### Finding the biaxial strain in the (001) plane that gives Si2P2O (Cmc2_1) a chosen band gap

For Si2P2O (Cmc2_1), the biaxial strain in the (001) plane is varied until the band gap reaches 1.393 eV within 0.020 eV, with each run calculated by PBE in GPAW 26.7.0. The choice is limited to -2, -1, 0, +1 and +2 %, because runs were possible only at these settings.

The search begins at 0 %, and the result there is 1.482 eV. This lies above the target. To find out which way to go, a second run is made at +1 %, and it gives 1.547 eV. The last two runs give a linear estimate of about −1.4 %. The nearest setting to this is −1 %, where the result is 1.398 eV. This meets the target within the tolerance, which ended the search.